**Finding a prescribed formation energy within crystals of three elements**

Among 14 crystals of three elements, we seek one with a formation energy of -0.725 eV/atom (within 0.100 eV/atom). Candidates are calculated singly, with PBE in Quantum ESPRESSO 7.5, until one meets this.

The mean atomic mass of each candidate is known already. The values are these:

```
candidate	mean atomic mass (u)
TaW2O8 (Cmmm)	61.51
YNbO4 (I-4m2)	40.97
Cs2HfF6 (P-3m1)	62.03
Zr10Al3As3 (P-62m)	76.12
CoNi3Si4 (Pm)	43.42
Li2SnPb (P4/mmm)	84.95
ZrSi2N4 (P2_1/m)	29.06
KNbO3 (P4mm)	36.00
Ge4Te3Se (R3m)	94.04
ZrHf5N6 (P-6m2)	88.98
In8SbP7 (Cm)	78.57
ZrHfO4 (R-3m)	55.62
HgPtPb4 (I422)	204.08
Sr2NF (R-3m)	52.06
```

Earlier results for crystals of three elements show that those with a higher mean atomic mass mostly have a higher formation energy. This guides the choice of the next candidate.

1. The search begins with HgPtPb4, for which the calculation gives -0.036 eV/atom.
2. The result is above the target. We therefore move to a lower mean atomic mass and take Ge4Te3Se (94.04 u), which gives -0.118 eV/atom.
3. As the result lies above the target, the next choice is Zr10Al3As3, with a lower mean atomic mass of 76.12 u. It gives -0.715 eV/atom.

The result for Zr10Al3As3 is -0.715 eV/atom, which meets the target of -0.725 eV/atom. This took three runs.